Aim of this experiment: find, among 13 crystals of space group Cm that contain sulfur, one with a band gap of 1.140 eV (tolerance 0.050 eV). Method: PBE+D3 in CP2K, one candidate after the other. We begin from values obtained in earlier calculations. The mean nearest-neighbour distance of each candidate is shown below.

| candidate | mean nearest-neighbour distance (Å) |
|---|---|
| Sb4Te3Se2S | 2.926 |
| Bi4TeSe3S2 | 2.881 |
| ZnCu2SnSe3S | 2.363 |
| CuAg2TeS3I | 2.418 |
| Sn4SeS7 | 2.617 |
| Bi3SbTe3S3 | 2.856 |
| Hg3SeS2 | 2.580 |
| BiSbS3 | 2.597 |
| Cd2SbPS6 | 2.315 |
| Bi6Te4Se3S2 | 2.969 |
| MgZn3S4 | 2.349 |
| Bi3SbTe3SeS2 | 2.861 |
| AlGa2InS6 | 2.375 |

Previous results for crystals of space group Cm that contain sulfur suggest a rule we can use here: a larger mean nearest-neighbour distance mostly comes with a smaller band gap. We pick candidates accordingly.

1. For Bi3SbTe3SeS2, the first candidate, the band gap is 0.509 eV.
2. Too low. The next candidate should have a smaller mean nearest-neighbour distance, so we take Sn4SeS7, whose mean nearest-neighbour distance is 2.617 Å. Result: 0.943 eV.
3. The last two results, on a straight line, point to a mean nearest-neighbour distance of roughly 2.506 Å. Among those left, Hg3SeS2 is closest (2.580 Å). Result: 0.000 eV.
4. Hg3SeS2 does not follow the rule of thumb: its result lies further from the target. This shows that the mean nearest-neighbour distance is not all that matters. The search continues. We are below the target and go to a smaller mean nearest-neighbour distance: the calculation for Cd2SbPS6, with a mean nearest-neighbour distance of 2.315 Å, yields 1.131 eV.

The search is complete: this is the crystal we were after, found after four runs.